I tried to determine the biaxial strain in the (001) plane at which FeNiRu2 (C2/m) reaches a density of states near the Fermi level of 1.105 states/eV per atom, allowing a deviation of 0.005 states/eV per atom. All runs were done with PBE in FLEUR. All structures were taken from an earlier relaxation with PBEsol. I could only run the calculations at -2.4, -1.2, 0, +1.2 and +2.4 %.

I started at 0 % and got 1.151 states/eV per atom.

Since the result was too high and a single run did not show the direction, I ran a second calculation at +2.4 %, which gave 1.199 states/eV per atom.

Using the last two runs for a linear estimate, I expected the target at roughly −2.3 %. At −2.4 %, the closest setting I had, the result was 1.105 states/eV per atom.

The result is within the tolerance, which ended the search after three runs.